**Setting the band gap of Si2GeN4 (P2_1/m) by adjusting the strain along [010] under uniaxial stress**

At which strain along [010] under uniaxial stress does Si2GeN4 (P2_1/m) attain a band gap of 3.736 eV within 0.010 eV? I address this question with PBEsol in VASP. The settings available to me were -1, 0, +1 and +2 %, and I have no results in between.

At 0 %, the first calculation yields 3.649 eV. The value so far falls short of the target. To find the right direction, I make a second run at -1 % and find 3.734 eV. This is close enough to 3.736 eV to meet the tolerance, and I stopped there.